**Searching crystals that contain lithium for a target density of states near the Fermi level**

Among 11 crystals that contain lithium, one with a density of states near the Fermi level of 0.243 states/eV per atom (tolerance 0.009 states/eV per atom) is sought. Each candidate is calculated separately, WC+SOC in Elk. Before the calculations, each structure was relaxed using PBEsol. Candidates with their known mean atomic mass:

| candidate | mean atomic mass (u) |
|---|---|
| LiInPtSn (F-43m) | 108.9 |
| Li2AgBi (Heusler) | 82.7 |
| LiInSn (half-Heusler) | 80.2 |
| LiMgPtSn (F-43m) | 86.3 |
| LiAlPtSn (F-43m) | 86.9 |
| LiZn (CsCl type) | 36.2 |
| Li2AgGe (Heusler) | 48.6 |
| LiInGe (half-Heusler) | 64.8 |
| LiCdPtSn (F-43m) | 108.3 |
| Li2InAg (Heusler) | 59.1 |
| Li2AgSn (Heusler) | 60.1 |

In earlier results for crystals that contain lithium, mean atomic mass and density of states near the Fermi level mostly move in opposite directions: a higher mean atomic mass goes with a lower density of states near the Fermi level. The next candidate is chosen on that basis. Run 1, Li2AgBi: 0.280 states/eV per atom. To bring the value down, LiAlPtSn is chosen for its higher mean atomic mass (86.9 u). Result: 0.241 states/eV per atom. Result for LiAlPtSn: 0.241 states/eV per atom, which meets the target.